### Finding the share of Bi replaced by Sb that gives Bi8Te3Se3 (C2/m) a chosen volume per atom

The question here is at which share of Bi replaced by Sb the volume per atom of Bi8Te3Se3 (C2/m) reaches 31.60 Å³, within 0.10 Å³. We answer it with PBE calculations in VASP 6.6.1. The settings we can run are 0, 37.5, 50, 87.5 and 100 %, and those are the only ones available to us.

First we try 37.5 %. The result is 33.05 Å³. That is too high, and from one run we can't tell which way to go. So we try 50 % as well, which gives 32.63 Å³. A straight line through the last two runs reaches the target at about 81 %. The nearest setting we can use is 87.5 %, and it gives 31.59 Å³. That is within the tolerance, and the search stops after three runs.